To locate the biaxial strain in the (0001) plane at which Al2SeS (P-6m2) attains a mean nearest-neighbour distance of 2.3887 Å within 0.0010 Å, we performed MACE-MPA-0+D3(BJ) calculations in MACE at several settings. The setup permits computations at 0, +0.75, +1.5 and +2.25 %, and no further settings are included in the series.

The search opens with a run at +0.75 %, which gives 2.3857 Å. As the current result is too low and stretching a crystal usually moves its atoms apart, the search continues on the side this indicates, with +2.25 %. That run gives 2.3986 Å. With the target between the outcomes at +0.75 % and +2.25 %, the search moves to +1.5 %, a setting between the two, where the result is 2.3921 Å. The target of 2.3887 Å is bracketed by the results for +0.75 % and +1.5 %, two neighbouring settings, but both remain outside the tolerance. Of the two, +0.75 % comes closest with 2.3857 Å. Linear interpolation suggests that the target would be met at about +1.10 %.

For reference, all runs are summarized below in the order in which they were made.

| strain (%) | mean nearest-neighbour distance (Å) |
|---|---|
| 0.75 | 2.3857 |
| 2.25 | 2.3986 |
| 1.5 | 2.3921 |